# The density of NbS2 (P6_3/mmc) as a function of pressure

Using PBE+D3(BJ) in VASP 6.6.1, we search for the pressure at which NbS2 (P6_3/mmc) has a density of 4.6 g/cm³, to within 0.1 g/cm³. Calculations are available only at 0, 2, 4, 6 and 8 GPa.

At 2 GPa, the first calculation yields 4.8 g/cm³. The value so far is too high. Since pressure raises the density, the next run used 0 GPa, which gave 4.6 g/cm³. The result meets the target of 4.6 g/cm³ within the tolerance, ending the search after two runs.